Calculations with PBE+D3(BJ) (GPAW 26.7.0) are used to find the biaxial strain in the (0001) plane that brings the mean nearest-neighbour distance of ZrPCl (P3m1) to 2.5808 Å, within 0.0020 Å. Calculations are available only at the following settings: -2.4, -1.2, 0, +1.2 and +2.4 %.

The first run, at 0 %, gives 2.5715 Å. It is known that stretching a crystal usually moves its atoms apart. As the value so far is too low, the search moves to +1.2 %, which gives 2.5803 Å. This meets the target of 2.5808 Å within tolerance, and the search stops.